This section searches 11 crystals that contain antimony for a longitudinal speed of sound of 8.08 km/s within 0.09 km/s, calculating one candidate at a time with PBE in VASP.

For each candidate, the table below gives the mean nearest-neighbour distance obtained in previous calculations.

\begin{tabular}{lr}
\hline
candidate & mean nearest-neighbour distance (Å) \\
\hline
GaPb2SbO6 (P4/mmm) & 2.1332 \\
InSb (wurtzite) & 2.8705 \\
Al4SbAs2P (Pm) & 2.4669 \\
B4SbAsP2 (R3m) & 2.0163 \\
Al2In3Sb3As2 (Imm2) & 2.6856 \\
GaIn3Sb3P (Pmm2) & 2.7169 \\
Al2GaIn2Sb5 (Imm2) & 2.7245 \\
Na2BiSbO6 (R3) & 2.1087 \\
RhSb3 (Im-3) & 2.6421 \\
AlInSbAs (Pmm2) & 2.6170 \\
Na3SbSe4 (I-43m) & 2.7395 \\
\hline
\end{tabular}

The selection relies on a trend found earlier for crystals that contain antimony: a larger mean nearest-neighbour distance mostly accompanies a lower longitudinal speed of sound. The first candidate is Na3SbSe4, whose longitudinal speed of sound comes out as 2.66 km/s. Being below the target, the result points to a crystal with a smaller mean nearest-neighbour distance. For Na2BiSbO6, with 2.1087 Å, the calculation gives 4.36 km/s. Since the value is too low, the search moves to a smaller mean nearest-neighbour distance and takes B4SbAsP2 (2.0163 Å), which yields 8.08 km/s. This crystal is therefore the one sought, and the search ends.